At what strain along [11-20] under uniaxial stress does the volume per atom of Ti (hcp) reach 17.67 Å³, within 0.01 Å³? We answer this with MEAM calculations in LAMMPS. Runs are limited to -1, -0.5, 0, +0.5 and +1 %, and no intermediate settings are available.

Starting at 0 %, we obtain 17.61 Å³. So far the value is too low. It is known that stretching a crystal usually gives it more volume. The search therefore moves to +0.5 %, which gives 17.64 Å³. A linear estimate from the last two results places the target near +1.00 %. We therefore run at +1 %, the closest available setting, and obtain 17.67 Å³. With this, the target of 17.67 Å³ is met within the tolerance, and the search stops here.

For reference, every run discussed so far is summarised below, in the order in which it was made.

```
strain (%)  volume per atom (Å³)
0                          17.61
0.5                        17.64
1                          17.67
```